The goal is a band gap of 2.331 eV for ZrSnPb2O6 (P4mm), give or take 0.003 eV. The question is what biaxial strain in the (110) plane gets there. We use PBEsol calculations in Quantum ESPRESSO to find out. Runs were possible at a fixed set of settings only. These were -1, -0.5, 0, +0.5 and +1 %.

The first run is at 0 %. It gives 2.308 eV. The result is below the target. We need a second point to learn the direction. At +1 %, we get 2.244 eV. A linear estimate puts the target at roughly −0.36 %. We try −0.5 %, the nearest setting, and get 2.326 eV. Right direction, too small a step. At −1 %, further on, the result is 2.333 eV. That is within the tolerance, and the search ends.